**Selecting from crystals of space group P4mm that contain ruthenium by their Debye temperatures**

Which of 15 crystals of space group P4mm that contain ruthenium has a Debye temperature of 370.1 K, within 9.0 K? To find out, the Debye temperature is calculated with MACE-MPA-0 in MACE for one candidate at a time.

Earlier calculations give the mean nearest-neighbour distance of each candidate, as listed in the following table.

| candidate | mean nearest-neighbour distance (Å) |
|---|---|
| Al2NiCuRu2 | 2.5450 |
| Al5Co2PtRu2 | 2.5399 |
| KLaTiRuO6 | 2.0976 |
| TiIr3Ru3Mo | 2.7124 |
| HfTaNbRu3 | 2.7415 |
| TaAlCoRu | 2.6113 |
| NbAlNiRu | 2.5921 |
| TaNbRu3W | 2.7005 |
| SrHfRu2Si2 | 2.6076 |
| TiIrRuW | 2.5491 |
| SrZrRu2Si2 | 2.6164 |
| TiCuRuW | 2.5885 |
| Al3CoNiRu | 2.5130 |
| TaAl3Ru2 | 2.5949 |
| Al7NiPt2Ru4 | 2.5742 |

Earlier results for crystals of space group P4mm that contain ruthenium show that those with a larger mean nearest-neighbour distance mostly have a lower Debye temperature. This trend guides the choice of candidates.

A first calculation, for Al3CoNiRu, yields a Debye temperature of 554.8 K.

With the last value too high, HfTaNbRu3 is taken next, as its mean nearest-neighbour distance (2.7415 Å) is larger. The calculation yields 246.3 K.

Fitting a straight line to the last two results gives about 2.6498 Å as the mean nearest-neighbour distance for the target. With 2.6164 Å, SrZrRu2Si2 is the nearest candidate left, and it comes out at 338.8 K.

A straight line through the last two results puts the target at a mean nearest-neighbour distance of about 2.5741 Å. Of the crystals left, Al7NiPt2Ru4 comes nearest, at 2.5742 Å, and gives 446.9 K.

According to a straight line through the two most recent results, the target corresponds to a mean nearest-neighbour distance of about 2.6042 Å. Of the crystals not yet calculated, SrHfRu2Si2, with 2.6076 Å, lies nearest, and it gives 290.5 K.

Below the target as it is, this result calls for a crystal with a smaller mean nearest-neighbour distance. The choice falls on NbAlNiRu, with 2.5921 Å, which gives 371.6 K.

With 371.6 K, NbAlNiRu reaches the target of 370.1 K within the tolerance. The search took six runs.